Which of 11 films with (010) faces has an electron affinity of 2.565 eV, within 0.090 eV? To find out, the electron affinity is calculated with PBE in ABINIT for one candidate at a time.

Each candidate has a band gap known from earlier calculations. These values appear in the following table.

\begin{tabular}{lrrr}
\hline
candidate & crystal structure & film & band gap (eV) \\
\hline
Al2Ga2AsP3(010) & Cm & 5.9 Å & 1.09 \\
In3SbP2(010) & Imm2 & 13.1 Å & 0.39 \\
AlGaIn2N4(010) & Cm & 5.0 Å & 0.70 \\
Ta2O5(010) & Pmmn & 6.6 Å & 1.96 \\
Li2ZrO3(010) & C2/c & 4.5 Å & 1.78 \\
CaMgF4(010) & Cmmm & 7.1 Å & 6.01 \\
TiSiO4(010) & Pmn2\_1 & 9.0 Å & 2.91 \\
Si2GeN4(010) & P2\_1/m & 7.5 Å & 0.98 \\
Sc2GeTe3Se(010) & Imm2 & 8.8 Å & 0.54 \\
ZrO2(010) & P2\_1/c & 7.9 Å & 2.04 \\
AlH3(010) & Pnnm & 3.7 Å & 3.28 \\
\hline
\end{tabular}

For films with (010) faces, earlier results link a larger band gap to a smaller electron affinity in most cases. The choice of the next candidate follows this rule.

Calculated first, AlGaIn2N4(010) has an electron affinity of 4.555 eV. Being too high, the value points to a larger band gap. Accordingly, AlH3(010) (3.28 eV) is calculated next, giving 2.954 eV. Above the target as it is, this result calls for a crystal with a larger band gap. The choice falls on CaMgF4(010), with 6.01 eV, which gives 2.516 eV. The crystal sought is therefore this one, found within the tolerance of the target after three runs.